For HfTi2N3 (C2/m), the question was at which biaxial strain in the (010) plane its in-plane stress would equal -7.5 GPa, to within 0.7 GPa. Runs with PBEsol in VASP were made to answer it. The calculations were restricted to the settings -1, -0.5, +0.5 and +1 %, and no other values were accessible.

The first run, at +1 %, gave 6.2 GPa. At this stage the result was too high. It is known that more stretching needs more tensile stress, so the search moved to -0.5 %. There the value was -3.5 GPa.

A linear estimate from the last two runs put the target at about -1.12 %, so the next run was made at the nearest available setting, -1 %. It gave -7.2 GPa. Since this fell within the tolerance, the search stopped after three runs.